### Searching crystals of space group Cmc2_1 for the desired estimated Vickers hardness

Among 8 crystals of space group Cmc2_1, the one with an estimated Vickers hardness of 9.79 GPa, within 0.40 GPa, was sought by calculating one candidate after another with MACE-MPA-0 in MACE. Known from earlier work, the mean nearest-neighbour distance of each candidate appears in the table below.

\begin{tabular}{lr}
\hline
candidate & mean nearest-neighbour distance (Å) \\
\hline
Al3As2P & 2.414 \\
SiSn2C3 & 2.003 \\
Al3PN2 & 1.999 \\
AlIn2N3 & 2.041 \\
B3PN2 & 1.689 \\
Ga3P2N & 2.116 \\
AlGa2N3 & 1.923 \\
Al2GaN3 & 1.912 \\
\hline
\end{tabular}

The choice of candidates was guided by a trend seen earlier for crystals of space group Cmc2_1: where the mean nearest-neighbour distance is larger, the estimated Vickers hardness is mostly lower.

The first calculation, for SiSn2C3, gives an estimated Vickers hardness of 11.25 GPa. Being too high, the result leads to Ga3P2N, a candidate with a larger mean nearest-neighbour distance of 2.116 Å. Its calculation gives 5.93 GPa. The two most recent results, joined by a straight line, point to a mean nearest-neighbour distance near 2.034 Å, and AlIn2N3, with 2.041 Å the closest of those left, gives 9.69 GPa. This is the crystal the search was looking for, so no further candidates were examined.